For Si3Sn (P3m1), the task is to tune the share of Sn replaced by C until the lattice parameter c is 6.124 Å, within 0.040 Å. Each setting is calculated with PBE in GPAW. The available settings are 0, 25, 50, 75 and 100 %, and any answer must come from this list.

Our first calculation was done at 75 %. It gives 6.010 Å.

This is too low. A single run says nothing about which way the value moves, so we tried 25 % as well and got 6.396 Å.

Drawing a straight line through the last two results puts the target at roughly 60 %. The next run was therefore at 50 %, the nearest available setting, and gives 6.144 Å.

That meets the target of 6.124 Å within the tolerance, which ends the search after three runs.

The runs described so far are summarised below, in the order in which we made them.

```
share replaced (%)  c (Å)
75                  6.010
25                  6.396
50                  6.144
```